At what biaxial strain in the (0001) plane does MoTeS (R3m) attain a mean nearest-neighbour distance of 2.5110 Å, to within 0.0020 Å? Calculations with PBE+D3(BJ) in VASP are used to answer this. Within this study, a crystal can be evaluated at -1.2, 0, +1.2 and +2.4 % only.

Starting at 0 %, one obtains 2.5160 Å. The result up to this point is too high. Given that stretching a crystal usually moves its atoms apart, the setting −1.2 % is examined next. It gives 2.5080 Å. The settings −1.2 % and 0 % are neighbours, and the target of 2.5110 Å lies between their results, but neither result is within the tolerance. The closer of the two is −1.2 %, with 2.5080 Å. A linear interpolation between them reaches the target at about −0.7 %.